## Finding the pressure that gives Co2Pd2IrSi5 (P4mm) the wanted lattice parameter a

Let's find which pressure brings the lattice parameter a of Co2Pd2IrSi5 (P4mm) to 2.8119 Å, within 0.0020 Å. The calculations use PBEsol in VASP. The set of possible runs is limited to 0, 3, 6 and 9 GPa.

So first we try 0 GPa. That gives 2.8469 Å. The value so far is too high. We know that pressure usually shortens the lattice parameters, so the next setting should lie on the side that corrects this. That points to 6 GPa, which gives 2.8226 Å.

A straight line through the last two results hits the target at roughly 8.6 GPa. The nearest setting to that is 9 GPa, which gives 2.8112 Å. That is within the tolerance, so the search ends here, after three runs.